Searching films with (11-20) faces for a target ionisation energy

Which of 15 films with (11-20) faces has an ionisation energy of 5.8 eV, within 0.1 eV? The ionisation energy is calculated with PBE+D3(BJ) in VASP, one candidate at a time. The crystal structures were relaxed beforehand with PBE.

The table lists the band gap for each candidate, taken from earlier calculations.

```
candidate          crystal structure   film  band gap (eV)
Al2AsP(11-20)                   P3m1  5.9 Å           1.10
Al2O3(11-20)                    R-3c  7.2 Å           3.18
BaCaF4(11-20)                   R-3m  8.4 Å           5.51
ZnHgSe2(11-20)                   R3m  8.5 Å           1.03
Cd2TeSe(11-20)                  P3m1  9.1 Å           1.48
ZnHgBiBr(11-20)                 P3m1  7.0 Å           0.66
Al5As2P3(11-20)                  R3m  7.9 Å           1.28
Ga2SbAs(11-20)                   R3m  8.5 Å           0.76
MgZnO2(11-20)                   R-3m  4.6 Å           0.22
AlIn2SbAs2(11-20)               P3m1  6.6 Å           0.51
AlInSbP(11-20)                  P3m1  8.5 Å           0.94
ZnAlInO4(11-20)                  R3m  8.2 Å           1.64
Ga2InBiAs2(11-20)               P3m1  8.6 Å           0.53
InBP2(11-20)                    P3m1  3.7 Å           0.92
RbKH2(11-20)                    R-3m  4.1 Å           2.44
```

Among films with (11-20) faces, earlier results link a larger band gap to a higher ionisation energy in most cases. The search uses this. The first candidate is AlIn2SbAs2(11-20), with an ionisation energy of 5.0 eV. Since the result lies below the target, Cd2TeSe(11-20) comes next, with a larger band gap of 1.48 eV. Its value is 5.6 eV. Linear estimate: a band gap of about 1.80 eV. Nearest remaining candidate: ZnAlInO4(11-20), at 1.64 eV, giving 6.1 eV. After three runs, the search stops without a result. The results and the search rule place the wanted band gap between 1.48 eV and 1.64 eV. None of the untried candidates lies in this interval. The nearest value came from Cd2TeSe(11-20): 5.6 eV.